Which biaxial strain in the (0001) plane gives In2SeS (R3m) a mean nearest-neighbour distance of 2.612 Å, to within 0.001 Å? This is determined by calculations with PBE+D3(BJ) in VASP. The choice of setting is restricted to -0.75, 0, +0.75 and +1.5 %.

Run 1, at 0 %: 2.598 Å. Stretching a crystal usually moves its atoms apart. With the value too low, +0.75 % is the next setting, and it yields 2.605 Å. A linear estimate from the last two runs puts the target near +1.50 %. The next run is at +1.5 %, the closest setting available, and gives 2.612 Å. This is within the tolerance, and the search ends after three runs.